Worked example: searching crystals of space group Pm-3m for a target longitudinal speed of sound

The task: among 12 crystals of space group Pm-3m, find one with a longitudinal speed of sound of 6.097 km/s, give or take 0.200 km/s. Each candidate is calculated separately with PBEsol, using VASP 6.6.1. Here is the mean nearest-neighbour distance of each candidate, taken from earlier calculations.

```
candidate,mean nearest-neighbour distance (Å)
Sr4Se3O,3.0106
Mg3PbSe4,2.8377
Rb3KI4,3.6184
Zr3TaC4,2.3028
Ti3NbH8,1.9046
K3SeF,2.7468
Ba3PbSe4,3.2252
Zr3NbC4,2.3052
Sc4SN3,2.3315
Sr4TeSe3,3.1598
Sc3InO,2.3807
ScRh3B,2.2047
```

Earlier results for crystals of space group Pm-3m show that those with a larger mean nearest-neighbour distance mostly have a lower longitudinal speed of sound. We use this to guide the choice. We start with Rb3KI4, which gives 2.297 km/s. This is too low, so a crystal with a smaller mean nearest-neighbour distance is chosen next: Mg3PbSe4, with a mean nearest-neighbour distance of 2.8377 Å. It gives 4.482 km/s. Drawing a straight line through the last two points, we expect the target near a mean nearest-neighbour distance of 2.2607 Å. The closest candidate left is Zr3TaC4, at 2.3028 Å. Its result is 7.778 km/s. The last two results define a straight line that meets the target at a mean nearest-neighbour distance of around 2.5756 Å. The nearest remaining crystal is K3SeF (2.7468 Å), which gives 4.108 km/s. A linear estimate from the last two results suggests a mean nearest-neighbour distance of roughly 2.5062 Å. We take Sc3InO, whose mean nearest-neighbour distance of 2.3807 Å is nearest, and get 6.233 km/s. This crystal fits the target, and the search is done.